This section describes a search for the strain along [100] under uniaxial stress at which the calculated volume per atom of K2TaNbO6 (P4mm) equals 13.186 Å³ within 0.005 Å³. All runs used PBE as implemented in VASP 6.6.1. Runs are available at -1.5, -0.75, 0, +0.75 and +1.5 % and at no other settings.

At 0 %, the calculated value is 13.227 Å³.

The value obtained so far is too high. Since stretching a crystal usually gives it more volume, the next run was made at −0.75 %, which gives 13.199 Å³.

This moves towards the target but does not reach it. Continuing in the same direction to −1.5 % yields 13.186 Å³.

As this falls within the tolerance, the search stops, having taken three runs in total.